### Screening crystals of space group Imm2 that contain sulfur for a target mean nearest-neighbour distance

The search covers 13 crystals of space group Imm2 that contain sulfur. Sought: a mean nearest-neighbour distance of 2.6979 Å within 0.0100 Å, calculated with PBE in VASP 6.6.1, one candidate per run. Known in advance for all candidates: the mean atomic mass.

```
candidate    mean atomic mass (u)
InBiTeS2                   103.10
MgCd2SeS2                   65.37
MgZn2TeS2                   57.80
Zn4CdSe4S                   72.19
Zn2CdS3                     56.56
CaZn2TeS2                   60.43
Zn2Hg2PbS5                  89.94
Mg7Te2Se2S3                 48.53
ScInTeS2                    70.30
Mg5TeSeS3                   42.43
GeSb2Te3S                  104.43
GeAs2Te3S                   91.05
GeBi2Te3S                  129.35
```

Guide for the search: in crystals of space group Imm2 that contain sulfur, earlier results pair a higher mean atomic mass mostly with a larger mean nearest-neighbour distance.

First run on MgCd2SeS2: 2.5440 Å. A higher mean atomic mass should raise the result. Candidate InBiTeS2 (103.10 u) gives 2.6418 Å. A straight line through the last two results puts the target at a mean atomic mass of about 124.74 u. Nearest among those left: GeBi2Te3S (129.35 u), giving 2.7844 Å. The last two results, joined by a straight line, place the target near a mean atomic mass of 113.43 u. Of the remaining candidates, GeSb2Te3S (104.43 u) is closest. Result 2.7231 Å. End of search, four runs in total. By the results and the rule used to choose candidates, the mean atomic mass sought lies between 103.10 u and 104.43 u. No untried candidate has a mean atomic mass in this window. Closest: GeSb2Te3S, with 2.7231 Å.